This entry determines, by calculations with PBEsol in VASP, the strain along [010] under uniaxial stress that brings the transverse strain of GaAlSb2 (Pm) to −0.23 % within 0.04 %. Runs can be performed only at -1.6, -0.8, +0.8 and +1.6 %.

Starting at −1.6 %, one obtains 0.40 %.

The search has so far produced a value that is too high. Because a crystal that is stretched in one direction usually shrinks across it, it proceeds to +0.8 %, where the result is −0.21 %. That result lies within the tolerance, and the search is complete.